Search among crystals that contain aluminium for a given band gap

This memo covers a search through 16 crystals that contain aluminium for a band gap of 1.403 eV, with a tolerance of 0.100 eV. I run r2SCAN calculations in VASP on one candidate at a time. Before these calculations, all structures had been relaxed with rev-vdW-DF2.

Known values of the mean atomic mass for all candidates:

```
candidate	structure	mean atomic mass (u)
AlB2As3N6	Amm2	29.78
AlBP2	P-6m2	24.93
AlInAsCl	R3m	63.04
CrAlCl2O2	Pmm2	30.31
AlGaBSb3	Cm	78.80
AlBSbP	R3m	47.63
AlCuTe2	Amm2	86.43
AlSbO3	P4mm	39.35
Al2GaBN4	Pmm2	23.82
AlBSb2	C2/m	70.33
AlB2N3	Amm2	15.10
AlBN2	Pmmn	16.45
Al3B5P8	Pmm2	23.92
Al3In3Sb2N4	P3m1	60.41
AlIn3B2N6	Amm2	39.76
AlBN2	Pmm2	16.45
```

Earlier results for crystals that contain aluminium show that those with a higher mean atomic mass mostly have a smaller band gap. This relation guides the choice among the candidates.

1. Starting with CrAlCl2O2, I obtain a band gap of 1.897 eV.
2. Since the result is above the target, I picked a crystal with a higher mean atomic mass: AlSbO3, at 39.35 u. It gives 1.433 eV.

The result meets the target value 1.403 eV, so this is the crystal I was looking for.